Which of the crystals of space group P3m1 has the desired maximum zone-centre phonon frequency without LO shift?

Here, 11 crystals of space group P3m1 are candidates for a maximum zone-centre phonon frequency without LO shift of 1066 cm⁻¹, with a tolerance of 20 cm⁻¹. Their maximum zone-centre phonon frequencies without LO shift are calculated singly with GFN1-xTB, run in tblite 0.8.0, until one fits. The table below lists the candidates together with their volume per atom, as obtained in earlier calculations.

<table>
<tr><th>candidate</th><th>volume per atom (Å³)</th></tr>
<tr><td>AlIn2P3</td><td>24.6</td></tr>
<tr><td>AlIn5P6</td><td>25.6</td></tr>
<tr><td>GaB5As2N4</td><td>11.0</td></tr>
<tr><td>Si4GeSn</td><td>23.9</td></tr>
<tr><td>Ge5Sn3</td><td>27.3</td></tr>
<tr><td>Si5GeC6</td><td>11.4</td></tr>
<tr><td>Si5PbC6</td><td>12.2</td></tr>
<tr><td>Al2GaIn3P6</td><td>24.0</td></tr>
<tr><td>Si5Ge3PbC3</td><td>17.7</td></tr>
<tr><td>AlB3As3N</td><td>13.3</td></tr>
<tr><td>SiGeSn2</td><td>27.6</td></tr>
</table>

For crystals of space group P3m1, earlier work suggests a general tendency: where the volume per atom is larger, the maximum zone-centre phonon frequency without LO shift is mostly lower. The search makes use of this. For AlIn5P6, the first crystal examined, the result is 374 cm⁻¹. The last result lies below the target, which points to a crystal with a smaller volume per atom. GaB5As2N4, at 11.0 Å³, produces 1076 cm⁻¹. This crystal is therefore the one sought, and the search ends here.